The question was at which biaxial strain in the (10-10) plane the mean nearest-neighbour distance of Ti3Ta3Al2C4 (P3m1) reached 2.2584 Å, within 0.0008 Å. It was answered with MACE-MPA-0 calculations in MACE. Runs were available for -1, -0.5, 0, +0.5 and +1 %, and only for these.

The first run, at 0 %, gave 2.2646 Å. It is known that stretching a crystal usually moves its atoms apart. With the value too high, -0.5 % was chosen next and gave 2.2579 Å.

This lay close enough to 2.2584 Å, and the search was ended after two runs. Interpolated between the runs, exactly 2.2584 Å would have been reached at about -0.463 %.